## A search over films that contain lead for a target ionisation energy

The goal is an ionisation energy of 5.709 eV, within 0.040 eV. The candidates are 9 films that contain lead. We compute them one by one using LDA in GPAW. All structures had already been relaxed with PBEsol. The values here were calculated on those structures. We start from what earlier calculations give us. That is the band gap of every candidate, listed below.

| candidate | crystal structure | film | band gap (eV) |
|---|---|---|---|
| SnPb2Te2Se(10-10) | P-3m1 | 15.4 Å | 0.4 |
| ZrTiPb2O6(010) | Amm2 | 8.0 Å | 2.6 |
| Ge2SnPb3Te6(110) | – | 10 Å, Ge at the surface | 0.4 |
| Pb2SeS(11-20) | R-3m | 4.2 Å | 1.5 |
| Sn2PbTe3(001) | – | 10 Å, Sn at the surface | 0.4 |
| BaPbTe2(110) | – | 10 Å, Pb at the surface | 0.7 |
| PbTe(001) | – | 10 Å, Pb at the surface | 0.8 |
| Pb3Te2S(100) | I4/mmm | 4.5 Å | 1.1 |
| Pb2TeSe(11-20) | R-3m | 8.9 Å | 0.9 |

Among films that contain lead, earlier results link the two properties. A larger band gap mostly comes with a higher ionisation energy. That guides the next choice. The search begins with Pb2SeS(11-20). Its ionisation energy is 4.867 eV. Below target. We go to ZrTiPb2O6(010), with its larger band gap of 2.6 eV, and get 5.734 eV. That is close enough to the target. This crystal is the one, and it took two runs to find.